The formation energy is calculated with PBEsol in the unnamed code for one candidate at a time, until one of 11 crystals that contain zinc gives −2.07 eV/atom within 0.03 eV/atom. Earlier calculations give the following values of mean nearest-neighbour distance for the candidates.

| candidate | mean nearest-neighbour distance (Å) |
|---|---|
| Mn2ZnS3 (Immm) | 2.4863 |
| Zn6SeS5 (P-4m2) | 2.3322 |
| Zn5HgTe3Se3 (P3m1) | 2.5219 |
| ZnCd5Se3S3 (P3m1) | 2.5126 |
| ZnCuAgPt (Pmm2) | 2.5904 |
| ZnSiO3 (Cm) | 1.7390 |
| ScZnAsSe (R3m) | 2.4768 |
| Zn3HgSeS3 (R3m) | 2.3718 |
| Zn2Cd6Se5S3 (R3m) | 2.7012 |
| Zn2Sn5O7 (C2/m) | 2.0963 |
| Zn2Cd4Te5S (P1) | 2.5933 |

The choice is guided by a trend seen in earlier results for crystals that contain zinc: the mean nearest-neighbour distance and the formation energy mostly rise together. A formation energy of −0.48 eV/atom is obtained for Zn2Cd6Se5S3, the first candidate. This is too high, so a crystal with a smaller mean nearest-neighbour distance is taken next: Zn2Sn5O7, with 2.0963 Å. It gives −1.12 eV/atom. Since the value is too high, ZnSiO3 is calculated next for its smaller mean nearest-neighbour distance of 1.7390 Å. The result is −2.05 eV/atom. This matches −2.07 eV/atom within the tolerance, so the search is concluded with this crystal.